At which strain along [001] under uniaxial stress does the density of SrTi2PbO6 (Fm-3m) come to 6.688 g/cm³, within 0.006 g/cm³? Calculations with PBEsol in GPAW 26.7.0 answer this. Only the settings -2, -1, 0, +1 and +2 % are available for this search.

The search begins at 0 %, which yields 6.750 g/cm³.

So far the result is too high, and stretching a crystal usually lowers its density. The next run therefore uses +2 % and yields 6.684 g/cm³. This result is close enough to 6.688 g/cm³, and the search ends after two runs.